We look for the biaxial strain in the (0001) plane at which Hf2SN2 (P6_3/mmc) has a minimum direct gap of 2.457 eV, within 0.020 eV. The runs use r2SCAN+rVV10 in VASP. The crystal structures had been relaxed with PBEsol beforehand. Admissible settings: -4.5, -3, -1.5 and 0 %. No intermediate values can be computed.

The first run, at -3 %, gives 2.614 eV. The value is too high, and the direction is not yet known. A second run at -4.5 % gives 2.789 eV.

From the last two runs, a straight line puts the target near -1.7 %. Taking the closest setting, -1.5 %, gives 2.456 eV. The deviation from the target 2.457 eV is within the tolerance. The search ends here.

The table below collects every run described so far, in the sequence in which they were performed.

```
strain (%),minimum direct gap (eV)
-3,2.614
-4.5,2.789
-1.5,2.456
```